**What pressure gives Ni2SeS (P-6m2) the wanted mean nearest-neighbour distance**

Question: at which pressure does the mean nearest-neighbour distance of Ni2SeS (P-6m2) reach 2.3831 Å, within 0.0010 Å? I answer it with PBEsol calculations in VASP. Runs are possible at 0, 1.5, 3 and 4.5 GPa only, so I have to work with those points.

The first setting I try is 0 GPa. Result: 2.3906 Å. The last result is too high, and pressure usually brings the atoms closer together. I therefore chose 3 GPa as the next setting. Result: 2.3754 Å. Taking the last two points as a straight line puts the target at roughly 1.5 GPa, so I go to 1.5 GPa, the nearest setting. It gives 2.3828 Å. That is within the tolerance, so I stop here after three runs.